The question is which of 10 films that contain gallium has an ionisation energy of 5.461 eV, within 0.030 eV. We calculate the ionisation energy one candidate at a time with PBE in the unnamed code.

The mean nearest-neighbour distance for each candidate is already known from earlier calculations:

| candidate | crystal structure | film | mean nearest-neighbour distance (Å) |
|---|---|---|---|
| Ga5Bi2Sb3(110) | – | 11 Å, Bi at the surface | 2.6861 |
| GaAs(10-10) | wurtzite | 7.0 Å | 2.4381 |
| GaInSb2(11-20) | P3m1 | 4.5 Å | 2.6879 |
| Ga4SbAs2P(010) | Cm | 4.1 Å | 2.4128 |
| GaBP2(11-20) | P3m1 | 5.3 Å | 2.0381 |
| Ga2O3(11-20) | R-3 | 7.6 Å | 1.8595 |
| GaInAsP(11-20) | R3m | 10.4 Å | 2.4432 |
| Al2Ga2InSb5(11-20) | R3m | 6.7 Å | 2.7029 |
| Al2Ga3AsP4(11-20) | R3m | 5.9 Å | 2.3714 |
| Ga2SbP(11-20) | R3m | 6.2 Å | 2.4509 |

For films that contain gallium, earlier results point to a trend: as the mean nearest-neighbour distance goes up, the ionisation energy mostly goes down. So a larger mean nearest-neighbour distance suggests a lower ionisation energy, and we pick accordingly. First up is GaInSb2(11-20), with an ionisation energy of 5.042 eV. We fell short, so the next pick has a smaller mean nearest-neighbour distance. That is Ga2SbP(11-20), with 2.4509 Å, giving 4.912 eV. The result for Ga2SbP(11-20) moved away from the target, against the rule of thumb, so mean nearest-neighbour distance is clearly not the whole story. We carry on. We fell short, so the next pick has a smaller mean nearest-neighbour distance. That is Al2Ga3AsP4(11-20), with 2.3714 Å, giving 5.474 eV. This crystal fits the requirement, which wraps up the search after three runs.